How strain along [111] under uniaxial stress controls the density of AlFeCo2 (Heusler)

Goal of this search: a density of 7.137 g/cm³ for AlFeCo2 (Heusler), with a tolerance of 0.005 g/cm³. The setting varied is strain along [111] under uniaxial stress. Calculations use SevenNet-0 in SevenNet. The choice of settings is fixed. Calculations can be done at -1.5, -0.75, 0, +0.75 and +1.5 %, and at no other values.

We start at −0.75 %. The result is 7.204 g/cm³. Our value is too high. Because stretching a crystal usually lowers its density, the search moves toward 0 %. That run gives 7.181 g/cm³. Next comes a linear estimate. The last two runs point to about +1.43 %. At +1.5 %, the closest setting, the result is 7.136 g/cm³. It meets the tolerance. In total the search took three runs.